The aim is to find the share of In replaced by Al at which the lattice parameter a of YSc4In3N8 (Pm) reaches 5.6968 Å, within 0.0100 Å. Calculations with PBE in CP2K answer this. The search is restricted to 0, 33.3, 66.7 and 100 %, since runs are possible at these settings alone.

At 33.3 %, the result is 5.6493 Å. The value falls short of the target. A second setting, 0 %, is tried to see how the result responds. It gives 5.7014 Å. This result lies within the tolerance, so the search ends here. Between the runs, the value 5.6968 Å is crossed at about 2.9 %, according to interpolation.